Pressure as a means of setting the Fermi velocity of ZrMoN2 (P-3m1)

At which pressure does the Fermi velocity of ZrMoN2 (P-3m1) attain 3.58 ×10⁵ m/s, within a tolerance of 0.01 ×10⁵ m/s? This question is addressed by PBEsol calculations in FLEUR. In the present work, only the settings 0, 2.5, 5 and 7.5 GPa were accessible to calculation.

We begin at 0 GPa, which gives 3.49 ×10⁵ m/s. A result that is too low at the outermost setting leaves only one direction open. The subsequent run therefore used 5 GPa, for which the value was 3.55 ×10⁵ m/s. A linear estimate based on the last two runs places the target near 7.5 GPa. The closest available setting is 7.5 GPa, which yields 3.58 ×10⁵ m/s. This value lies within the tolerance, and the search therefore ends after three runs.